## Which of the crystals of space group P3m1 has the wanted minimum optical phonon frequency

Among 13 crystals of space group P3m1, we look for one with a minimum optical phonon frequency of 11 cm⁻¹, within 2 cm⁻¹. Each candidate is calculated in turn with PBE+D3(BJ) in CP2K.

The table below gives the known mean atomic mass of every candidate.

| candidate | mean atomic mass (u) |
|---|---|
| In2CS | 68.4 |
| InBSbN | 65.3 |
| Cd2TeS | 96.1 |
| Cd2HgSeS2 | 94.8 |
| CdPbS2 | 95.9 |
| Zn2TeS | 72.6 |
| AlInSbAs | 84.6 |
| AlInBi2 | 139.9 |
| InTlSbN | 113.7 |
| Al2BiAs | 84.5 |
| AlInSbN | 69.4 |
| Hg2TeS | 140.2 |
| AlB2SbP2 | 38.7 |

For crystals of space group P3m1, previous calculations show a trend: as the mean atomic mass rises, the minimum optical phonon frequency mostly falls. A higher mean atomic mass therefore suggests a lower minimum optical phonon frequency.

We begin with AlB2SbP2. Its minimum optical phonon frequency comes out as 97 cm⁻¹.

Since the value exceeds the target, AlInBi2 follows, with a higher mean atomic mass of 139.9 u. It yields 19 cm⁻¹.

This is too high, so a crystal with a higher mean atomic mass is next: Hg2TeS, with 140.2 u. It gives 10 cm⁻¹.

That settles the search: this crystal is the one wanted.